This search looks for the biaxial strain in the (100) plane that gives SnO2 (rutile) a minimum direct gap of 2.23 eV, within 0.04 eV. All runs use r2SCAN+SOC in the unnamed plane-wave code. The choice is limited to -3.6, -2.4, -1.2 and 0 %. Runs at other settings are not possible.

Starting point: 0 %. Result: 1.78 eV. An extreme setting was used for the first run. The value it gave was too low. The search can only move one way from there. -1.2 % came next. It gave 1.92 eV. Drawing a straight line through the two latest runs points to about -3.9 %. So the next run is at -3.6 %, which gives 2.30 eV. Since the target is between the values at -3.6 % and -1.2 %, the run goes to -2.4 %. It gives 2.10 eV. No setting reaches the target of 2.23 eV. The neighbouring settings -3.6 % and -2.4 % give results on either side of it. Neither result is within the tolerance. The closer one is -3.6 %, with 2.30 eV. A straight line between the two results reaches the target at about -3.2 %.